## Finding a target defect formation energy within point defects in crystals that contain scandium

Among 10 point defects in crystals that contain scandium, I search for a defect formation energy of 2.23 eV within 0.40 eV, using PBE in the unnamed code for one candidate after another. I list below the outward shift of the neighbours of each candidate, as known from earlier calculations.

| candidate | crystal structure | defect | mean outward shift of neighbours (Å) |
|---|---|---|---|
| Sc2O3 | C2/m | Sc vacancy (site 3 of 3), cell of 44 atoms | 0.18 |
| BaSc4Si3 | P4/mmm | Si vacancy (5-fold site), cell of 31 atoms | 0.09 |
| Sc3BiTe3Se2S | – | Se vacancy (next to 2 Bi and 4 Sc), sheet, cell of 19 atoms | 0.00 |
| LuScSi2O7 | C2 | Si vacancy, cell of 32 atoms | 0.26 |
| Y2Sc3AlN6 | C2/m | Sc vacancy (site 2 of 2), cell of 35 atoms | 0.15 |
| Sc5In2N7 | C2/m | N vacancy (next to 1 In and 5 Sc), cell of 41 atoms | 0.06 |
| ScTaO4 | C2/c | Sc vacancy, cell of 23 atoms | 0.16 |
| YScGaN3 | P3m1 | N vacancy (next to 3 Sc and 3 Y), cell of 23 atoms | 0.06 |
| Sc3GaO6 | R-3 | Ga vacancy, cell of 39 atoms | 0.14 |
| Y2ScAlN4 | R3m | Sc vacancy (site 2 of 2), cell of 47 atoms | 0.18 |

I chose candidates with this in mind: among point defects in crystals that contain scandium, earlier results show that the defect formation energy is mostly higher where the outward shift of the neighbours is larger. The Sc vacancy in Y2ScAlN4 comes first, and its defect formation energy is 8.70 eV. That is too high, so I take a crystal with a smaller outward shift of the neighbours next: the Si vacancy in BaSc4Si3, with 0.09 Å. It gives 2.51 eV. So this crystal is the one I was looking for, found after two runs.